## On the choice of pressure that gives Ba2SiO4 (Pnma) a desired band gap

For Ba2SiO4 (Pnma), the aim is to find the pressure at which the band gap comes to 4.957 eV within 0.008 eV. Calculations with PBEsol, carried out in GPAW, settle the matter. Only the settings 0, 2, 4 and 8 GPa are open to calculation, which means that the value in question has to be located within this fixed set.

The search opens with a run at 2 GPa, which gives 4.867 eV. The value is below the target, and a single run leaves open which way to go. A further run is therefore made at 8 GPa, with the result 4.960 eV. With this value inside the tolerance, the search comes to an end.